**Finding the biaxial strain in the (0001) plane at which ZnCdSe2 (P3m1) reaches a target density**

Calculations with PBE in GPAW are used to locate the biaxial strain in the (0001) plane at which ZnCdSe2 (P3m1) has a density of 5.23 g/cm³, within 0.01 g/cm³. Calculations are available only at -0.5, 0, +0.5 and +1 %.

Beginning at -0.5 %, the calculation returns 5.30 g/cm³. It is known that stretching a crystal usually lowers its density. Given a result that is too high, the search continued with 0 %, which gave 5.26 g/cm³.

A straight line through the last two runs reaches the target at about +0.37 %. The nearest available setting is +0.5 %, which gives 5.23 g/cm³. This meets the target 5.23 g/cm³ within the tolerance, and no further run is needed.

The following table summarises every run discussed above, listed in the order of execution.

<table>
<tr><th>strain (%)</th><th>density (g/cm³)</th></tr>
<tr><td>-0.5</td><td>5.30</td></tr>
<tr><td>0</td><td>5.26</td></tr>
<tr><td>0.5</td><td>5.23</td></tr>
</table>